# Finding the biaxial strain in the (001) plane that gives Ga3Pd7 (C2/m) a chosen mean nearest-neighbour distance

Our question: at what biaxial strain in the (001) plane does the mean nearest-neighbour distance of Ga3Pd7 (C2/m) reach 2.5204 Å, within 0.0020 Å? We answer it with PBE calculations in the unnamed plane-wave code. Keep in mind that we cannot pick any setting we like. Runs exist for -3, -2, -1 and 0 % and nothing else.

Run one, at 0 %, gives 2.5663 Å. So far the value is too high. Since stretching a crystal usually moves its atoms apart, the search moves to -2 %. That run gives 2.5365 Å.

A linear estimate gives about -3.1 %. We pick -3 %, the closest available setting. The run gives 2.5200 Å. That meets the tolerance. No further runs are needed.